### A search of crystals of three elements for a specified minimum direct gap

Among 14 crystals of three elements, one is sought whose minimum direct gap equals 1.575 eV within 0.200 eV. The candidates are calculated one after the other with LAK in VASP 6.6.1. All calculations use crystal structures that had previously been relaxed with PBEsol.

The mean atomic mass is known for every candidate and is given in the following table.

<table>
<tr><th>candidate</th><th>structure</th><th>mean atomic mass (u)</th></tr>
<tr><td>Li7VO6</td><td>R3</td><td>13.97</td></tr>
<tr><td>Cs6I4O</td><td>R-3c</td><td>120.10</td></tr>
<tr><td>Cs3As2Cl9</td><td>P-3m1</td><td>61.97</td></tr>
<tr><td>Mg3ZnO4</td><td>Pm-3m</td><td>25.29</td></tr>
<tr><td>NbNO</td><td>I4_1md</td><td>40.97</td></tr>
<tr><td>TiSiO4</td><td>F-43m</td><td>23.32</td></tr>
<tr><td>Si5GeN8</td><td>Pm</td><td>23.22</td></tr>
<tr><td>CaCd2Sb2</td><td>P-3m1</td><td>101.68</td></tr>
<tr><td>Zn4PbSe5</td><td>R3m</td><td>86.36</td></tr>
<tr><td>HfWO5</td><td>Pmc2_1</td><td>63.19</td></tr>
<tr><td>NbCu3S4</td><td>P-43m</td><td>51.47</td></tr>
<tr><td>ZrZnO3</td><td>R3c</td><td>40.92</td></tr>
<tr><td>LiAgH2</td><td>R-3m</td><td>29.21</td></tr>
<tr><td>ZrSiO4</td><td>P2</td><td>30.55</td></tr>
</table>

Among crystals of three elements, the minimum direct gap has in earlier results mostly fallen as the mean atomic mass rises, and the search is guided accordingly. The first crystal calculated is ZrZnO3, with a result of 4.618 eV. Since the value is too high, a candidate with a higher mean atomic mass is chosen, namely CaCd2Sb2 (101.68 u). The calculation gives 0.822 eV. The last two results, joined by a straight line, point to a mean atomic mass of about 89.63 u. The nearest candidate left is Zn4PbSe5 (86.36 u), which gives 1.511 eV. The search is thus complete: this crystal meets the requirement within the tolerance.